Here the strain along [100] under uniaxial stress serves as the setting to be tuned. The goal is a uniaxial stress of 0.18 GPa for Au10SnBi (C2), within 0.05 GPa, as calculated with MACE-MPA-0 in MACE 0.3.16. The calculations are available only at the following settings: -1.6, -0.8, +0.8 and +1.6 %.

Starting at −1.6 %, the calculation returns −0.53 GPa. It is known that more stretching needs more tensile stress. With the current value too low, this fixes the side on which the next setting lies. The run at −0.8 % gave −0.25 GPa. Drawing a straight line through the last two points places the target near +0.43 %. At +0.8 %, the nearest setting, the result is 0.21 GPa. The result meets the target of 0.18 GPa within the tolerance. No further run is needed, and the search ends after three runs.